Which of the crystals of space group R3 that contain oxygen has the minimum direct gap we need

To find which of 11 crystals of space group R3 that contain oxygen has a minimum direct gap within 0.100 eV of 5.007 eV, I calculated the candidates in turn with GLLB-SC, using GPAW 26.7.0. Before these calculations I had relaxed the crystal structures with PBEsol.

The mean atomic mass is already known for every candidate, and I list it below.

| candidate | mean atomic mass (u) |
|---|---|
| ScAlGaInO6 | 35 |
| TiCd2SnO6 | 49 |
| Nb2PbO6 | 54 |
| ScGaBi2O6 | 63 |
| Al2GaInO6 | 33 |
| Li2NbAsO6 | 28 |
| Zn2SiSnO6 | 37 |
| Sc2AlGaO6 | 28 |
| AlGaIn2O6 | 42 |
| Li2NbBiO6 | 41 |
| Sc3GaO6 | 30 |

For crystals of space group R3 that contain oxygen, previous results suggest that a higher mean atomic mass tends to mean a smaller minimum direct gap, and I picked candidates accordingly. For AlGaIn2O6, my first calculation, I got 4.308 eV. Too low. Next I took Zn2SiSnO6, whose mean atomic mass is lower (37 u), and got 4.605 eV. Joining the last two results with a straight line, I expected the target at a mean atomic mass of roughly 30 u. So I took Sc3GaO6 (30 u) and got 7.538 eV. The last two points, on a straight line, suggest a mean atomic mass of about 36 u. Among those left, ScAlGaInO6 is nearest with 35 u. It came out at 5.501 eV. In short, the search is over and nothing matched. The rule behind the search, together with what I have seen so far, puts the wanted mean atomic mass between 35 u and 37 u. Not one of the candidates left to try lies between those values. Across four runs, the closest I came was Zn2SiSnO6, at 4.605 eV.